Using VASP with PBEsol, we look for the biaxial strain in its plane at which the effective hole mass of BiSbTe2Se (single layer) comes to 0.58 mₑ, to within 0.02 mₑ. At settings other than -3, 0, +1.5 and +3 %, no runs can be done.

The search begins at 0 %, with a result of 0.27 mₑ. With the value below target and no direction yet known, a run at -3 % follows and yields 0.25 mₑ.

The last step led away from the target. Reversing to +1.5 % gives 0.51 mₑ. Drawing a straight line through the last two points puts the target near +2.7 %, so +3 % comes next and gives 0.57 mₑ. The target of 0.58 mₑ is met within the tolerance, and the search is complete after four runs.